The question is which number of layers brings the ionisation energy of PtS2 (CdI2 type) to 5.52 eV, within 0.03 eV. Calculations with LDA in GPAW answer it. Before these calculations, each structure was relaxed with PBE+D3(BJ). The available settings are 1, 2, 3 and 4 layers. No others can be run.

The first run, at 1 layer, gives 6.56 eV. The first setting lay at the edge of the range. The resulting value was too high. The search could only continue in one direction. It continued with 3 layers. The value there is 5.60 eV. The last step helped but fell short. At 4 layers, further along, the result is 5.52 eV. This is within the tolerance. The search ends.